# Screening crystals that contain aluminium by refractive index

We screen 8 crystals that contain aluminium for a refractive index of 3.02, with a tolerance of 0.03. Each calculation uses PBE in Quantum ESPRESSO and treats a single candidate. The table gives the band gap of the candidates, taken from earlier calculations.

```json
[
  {"candidate": "YAl2InN4 (P-42m)", "band gap (eV)": 1.270},
  {"candidate": "Al4As3P (Amm2)", "band gap (eV)": 1.329},
  {"candidate": "AlB3N4 (P-43m)", "band gap (eV)": 3.603},
  {"candidate": "Al2AsP (P3m1)", "band gap (eV)": 1.702},
  {"candidate": "Al2SbP (Cm)", "band gap (eV)": 1.120},
  {"candidate": "Al2InP3 (P3m1)", "band gap (eV)": 1.350},
  {"candidate": "Al2GaN3 (Immm)", "band gap (eV)": 2.474},
  {"candidate": "Al3GaAs2P2 (Pmm2)", "band gap (eV)": 1.266}
]
```

Earlier results for crystals that contain aluminium show that a larger band gap mostly goes with a lower refractive index. This trend guides the choice of candidates.

AlB3N4 is calculated first. The result is 2.17. The value lies below the target, so we move to a smaller band gap. Al2AsP has 1.702 eV and gives 2.97. We draw a straight line through the last two results. It places the target near a band gap of 1.583 eV. The nearest remaining candidate, Al2InP3 at 1.350 eV, gives 2.99. This crystal is therefore the one sought, and the search ends.